The question is which of 12 crystals that contain copper has a density of states near the Fermi level of 0.32 states/eV per atom, within 0.04 states/eV per atom. The density of states near the Fermi level is calculated with LDA in ABINIT, one candidate at a time. Before these calculations, all structures were relaxed with r2SCAN.

For each candidate, the mean atomic mass is already known. It is given below.

```
candidate          mean atomic mass (u)
TiTaCu6 (Pmm2)                       76
Cu2Pt3 (P-3m1)                      142
TiCu6W (Pmm2)                        77
ZnCuTe2 (P3m1)                       96
CuO (rock salt)                      40
ZnCuO2 (P3m1)                        40
Al3Cu2 (P-3m1)                       42
Mg3Cu3As4 (P-43m)                    56
Ta3Cu2 (P-3m1)                      134
TaCu (P4/nmm)                       122
CuPt (NiAs type)                    129
TaCu (R-3m)                         122
```

Guide for the search: earlier results for crystals that contain copper. In these, the density of states near the Fermi level is mostly higher where the mean atomic mass is higher.

The first calculation is for ZnCuTe2. The result is 0.50 states/eV per atom. Too high. The next pick is TiTaCu6, whose mean atomic mass is lower, at 76 u. It gives 0.48 states/eV per atom. The last result is too high. A crystal with a lower mean atomic mass is next. This is Mg3Cu3As4, with a mean atomic mass of 56 u. It gives 0.44 states/eV per atom. Since the value is too high, Al3Cu2 follows. Its mean atomic mass of 42 u is lower. The calculation gives 0.27 states/eV per atom. After four runs, the search is closed without a result. By the guiding rule and the values obtained, the wanted crystal should have a mean atomic mass between 42 u and 56 u. No remaining candidate has a mean atomic mass in that range. The nearest value came from Al3Cu2, at 0.27 states/eV per atom.